Reaching a chosen minimum direct gap in GeO2 (rutile) by adjusting the pressure

The target is a minimum direct gap of 1.891 eV (within 0.040 eV) for GeO2 (rutile). Calculations with PBE+D3 in PySCF locate the required pressure. Before the present calculations, each structure was relaxed with PBEsol. Within this study, simulations are restricted to 0, 4, 8 and 16 GPa.

The first run, at 0 GPa, gives 1.476 eV.

Here the first setting, taken from one end of the range, gave too low a result. Consequently, the search moves to 8 GPa, which gives 1.872 eV.

The result agrees with the target of 1.891 eV within the tolerance, and the search is complete.